For AlAg2BS4 (I-4), the reflectance at 589 nm depends on the share of Ag replaced by Na. The aim is to find the setting that gives 17.49 % within a tolerance of 0.30 %, and r2SCAN calculations in VASP are used for this. Calculations can be carried out at the following settings only: 0, 25, 50, 75 and 100 %.

A starting value of 14.49 % is obtained at 100 %. A result that is too low was obtained at the extreme setting used first. Hence only the settings on the remaining side need be considered. With 50 %, the value 17.64 % is found. This is within the tolerance, and the search is ended. Interpolation between the calculated points places exactly 17.49 % at roughly 52.4 %.